Finding the biaxial strain in the (001) plane at which SiC (zinc blende) has the desired maximum zone-centre phonon frequency without LO shift

This search concerns SiC (zinc blende): which biaxial strain in the (001) plane brings its maximum zone-centre phonon frequency without LO shift to 801 cm⁻¹, within 2 cm⁻¹? Each run is a calculation with PBEsol in VASP. Runs can be carried out at the following settings only: -2, -1, 0, +1 and +2 %.

The first run, at -2 %, gives 815 cm⁻¹.
Since the first run was made at an extreme setting and returned a value that was too high, the search can continue in one direction only. The next run used -1 % and gave 801 cm⁻¹.
This agrees with the target of 801 cm⁻¹ within the tolerance. The search stops.